The minimum direct gap of GaN (wurtzite) as a function of shear strain between [1-100] and [0001]

For GaN (wurtzite), the shear strain between [1-100] and [0001] is sought at which the minimum direct gap equals 2.032 eV to within 0.010 eV. The calculations employ LDA and were run in SIESTA 5.4.2. The runs are restricted to 0, +1.8, +3.6 and +5.4 %, and no other settings are available.

The initial run was made at +5.4 % and produced 2.004 eV.

The starting setting was the most extreme one available. Its value fell short of the target. Settings on the far side do not exist, so the search moved the other way. With +1.8 %, the value is 2.123 eV.

The target lies between the results at +1.8 % and +5.4 %, so the next run was made at +3.6 %, which lies between them. It gave 2.067 eV.

No setting was found. The settings +3.6 % and +5.4 % are neighbours, and their results enclose the target of 2.032 eV, but each lies outside the tolerance. The result of +5.4 %, 2.004 eV, is the closer one. By linear interpolation, the target corresponds to approximately +4.6 %.

For reference, all runs reported so far are summarised in the table below, in order of execution.

```
strain (%)  minimum direct gap (eV)
5.4                           2.004
1.8                           2.123
3.6                           2.067
```